Ca2OsH6 (Fm-3m): the minimum direct gap as a function of the thickness of a film with (111) faces

At which thickness of a film with (111) faces does the minimum direct gap of Ca2OsH6 (Fm-3m) reach 2.568 eV, within 0.008 eV? Calculations with PBE in Quantum ESPRESSO are used to find out. Relaxation of the structures was done separately, with PBEsol, before the present calculations. Runs can be performed at 4.1, 8.3, 12.4 and 16.5 Å and at no other settings.

Starting at 16.5 Å, the calculation returns 2.723 eV. A value too high at the extreme setting leaves settings on one side only. Of these, 8.3 Å comes next. Its result is 2.647 eV. The target has not yet been reached in this direction, so 4.1 Å, further along, is tried next and gives 2.563 eV. With the target at 2.568 eV, the result falls within the tolerance. The search therefore stops.